# Tuning GeSn (wurtzite) to a chosen transverse strain by varying the strain along [11-20] under uniaxial stress

This search asks which strain along [11-20] under uniaxial stress gives GeSn (wurtzite) a transverse strain of -0.39 %, within 0.04 %. The calculations are done with PET-OMat-S in UPET. Runs can be done at -1.6, -0.8, +0.8 and +1.6 %, but not at any setting in between or beyond.

We start at -1.6 % and get 0.34 %. Physics helps here: a crystal that is stretched in one direction usually shrinks across it. As the current value is too high, we move to -0.8 %. The result is 0.16 %. A straight line through the last two runs reaches the target at about +1.64 %. The nearest available setting is +1.6 %, which gives -0.40 %. That falls close enough to -0.39 %, and the search is done.